Matching a target minimum direct gap within a set of crystals of space group C2/m that contain oxygen

The task is to identify, among 9 crystals of space group C2/m that contain oxygen, a crystal whose minimum direct gap equals 4.10 eV within 0.10 eV. Calculations are performed with r2SCAN in VASP for one candidate at a time. All calculations start from crystal structures that had been relaxed beforehand with PBE.

The following table lists the mean atomic mass of each candidate, which is already known.

| candidate | mean atomic mass (u) |
|---|---|
| Mg4SiSnO8 | 26.57 |
| Lu4TiSe4O4 | 86.74 |
| Lu4HfSe4O4 | 96.79 |
| Y2Si2O7 | 31.45 |
| Hf2In2O7 | 63.51 |
| Pb6Te5O | 158.10 |
| ZrHfO4 | 55.62 |
| Lu4ZrSe4O4 | 90.08 |
| HfSiSn2O8 | 47.67 |

The choice of candidate follows a trend seen in earlier results for crystals of space group C2/m that contain oxygen: where the mean atomic mass is higher, the minimum direct gap is mostly smaller. The search starts with Y2Si2O7, whose minimum direct gap is calculated to be 5.39 eV. Because the last result is too high, we move to ZrHfO4, whose mean atomic mass of 55.62 u is higher. The calculation yields 4.14 eV. With this value inside the tolerance, the crystal sought has been found, and the search ends after two runs.